Among 12 single layers we look for a crystal whose ionisation energy is 5.322 eV to within 0.030 eV. Each candidate is calculated separately with PBEsol+D3(BJ), using GPAW. All calculations used structures previously relaxed with PBEsol. Earlier calculations give the following values of band gap for the candidates.

| candidate | band gap (eV) |
|---|---|
| AgBiCl4 | 1.4 |
| NaBiCl4 | 2.8 |
| BiSb3TeSe5 | 0.6 |
| Sb4Se5S | 1.0 |
| Na2SnH6Se6 | 1.9 |
| SiP | 1.6 |
| BiSb3Se6 | 0.6 |
| GaSe | 2.1 |
| Sb2Se3 | 0.9 |
| Na2SnH6O6 | 4.0 |
| PbP | 0.6 |
| Na2SnH6S6 | 2.7 |

For single layers, earlier results indicate that a larger band gap mostly goes with a higher ionisation energy. The search uses this relation.

The search begins with Sb2Se3, and the result is 5.497 eV.

The value is too high. Moving to a smaller band gap, we calculate BiSb3Se6, whose band gap is 0.6 eV, and obtain 5.319 eV.

Its result lies within the tolerance, so this is the crystal that was looked for.